The aim is a band gap of 1.23 eV, within 0.20 eV, among 10 crystals that contain aluminium. Each candidate gets its own LAK calculation in VASP. Structures were relaxed beforehand with r2SCAN.

The mean atomic mass of each candidate is already known and is listed below.

| candidate | mean atomic mass (u) |
|---|---|
| Al4Co2CuPt (P1) | 60.55 |
| Sc3AlO6 (R-3) | 25.78 |
| AlGaIn2N4 (P3m1) | 47.80 |
| TaAlCu (Imma) | 90.49 |
| SrZrAl2O6 (I-42m) | 32.88 |
| AlGaIn2As4 (Amm2) | 78.25 |
| NbAlRu6 (P4/mmm) | 90.79 |
| Al2Ga5Sb4P3 (R3m) | 70.18 |
| LaHfAlPbO6 (F-43m) | 64.76 |
| AlIn5As4P2 (Pmm2) | 80.23 |

For crystals that contain aluminium, past results show a higher mean atomic mass usually together with a smaller band gap. Candidates are picked accordingly.

1. The search starts with LaHfAlPbO6, whose band gap comes out at 3.97 eV.
2. Above target, so the next pick is NbAlRu6, whose mean atomic mass, 90.79 u, is higher. Result: 0.00 eV.
3. A linear estimate from the last two results places the target near a mean atomic mass of 82.73 u. The closest remaining candidate is AlIn5As4P2 (80.23 u), which gives 1.14 eV.

Found it. This crystal meets the tolerance after three runs.